## Screening films with (110) faces that contain gold by work function

The question is which of 10 films with (110) faces that contain gold reaches a work function of 4.46 eV, within 0.04 eV. I compute the candidates one by one with PBEsol in Quantum ESPRESSO.

Earlier calculations provide the mean nearest-neighbour distance for each candidate, as follows.

| candidate | crystal structure | film | mean nearest-neighbour distance (Å) |
|---|---|---|---|
| ZrAgAu(110) | – | 10 Å, Ag at the surface | 2.866 |
| Mg2CdAu(110) | Heusler | 7.1 Å | 2.844 |
| YAuPb(110) | half-Heusler | 11.9 Å | 2.882 |
| MnAu4(110) | I4/m | 9.1 Å | 2.742 |
| Mn2CoAu(110) | P4/mmm | 6.3 Å | 2.506 |
| BaMnAu2(110) | P4/mmm | 4.9 Å | 2.807 |
| ZrAu2(110) | – | 10 Å, Au at the surface | 2.854 |
| AuSn4(110) | Ccce | 8.5 Å | 2.791 |
| Au7Pt2(110) | – | 13 Å, Pt at the surface | 2.732 |
| Ti2AuPt(110) | P4/mmm | 4.0 Å | 2.626 |

Among films with (110) faces that contain gold, those with a larger mean nearest-neighbour distance have mostly shown a smaller work function in earlier results. I relied on this when selecting candidates.

1. Starting with MnAu4(110), I obtain a work function of 4.99 eV.
2. Too high, so next comes ZrAu2(110) with a larger mean nearest-neighbour distance of 2.854 Å, giving 4.44 eV.

With this result, the search is complete. This is the crystal I was after.